Goal: an electron affinity of 2.215 eV for AlN (P6_3/mmc), within 0.020 eV, by choice of thickness of a film with (11-20) faces. The runs are done with r2SCAN+D3(BJ) in the unnamed plane-wave code. Only the settings 5, 6.6, 8.3 and 9.9 Å are available for runs.

We start at 5 Å and obtain 2.642 eV. The first result, taken at an end of the range, was too high. This leaves only one direction open. Running with 6.6 Å gives 2.425 eV. The last step went the right way but not far enough. The next run, at 9.9 Å, gives 2.208 eV. This meets the target of 2.215 eV within the tolerance, and the search stops.